Finding the strain along [11-20] under uniaxial stress that gives GaIn4Sb5 (R3m) the transverse strain we want

Our task is to find the strain along [11-20] under uniaxial stress at which GaIn4Sb5 (R3m) has a transverse strain of −0.13 %, within 0.03 %. We shall do this by running PBE calculations in VASP. Each calculation has to use one of the settings listed here: -1, -0.5, +0.5 and +1 %.

At +1 %, the first run comes out at −0.26 %. So far the value is too low. Since a crystal that is stretched in one direction usually shrinks across it, the next setting to try is +0.5 %, which gives −0.13 %. This is near enough to −0.13 %, so we stop after two runs.